This section reports on a search for the pressure at which GePb2C2 (R3m) attains a density of 7.79 g/cm³, with a tolerance of 0.04 g/cm³. All runs use rVV10 in the unnamed code. The available settings are limited to 0, 1.5, 3 and 6 GPa, and calculations at intermediate values are not possible.

The initial run was made at 6 GPa and produced 8.41 g/cm³.

It is established that pressure raises the density. Given that the value so far is too high, the next setting to examine is 1.5 GPa, and its result is 7.78 g/cm³.

The tolerance is met, and the search is accordingly closed.

An interpolation between the runs indicates that a value of exactly 7.79 g/cm³ corresponds to roughly 1.57 GPa.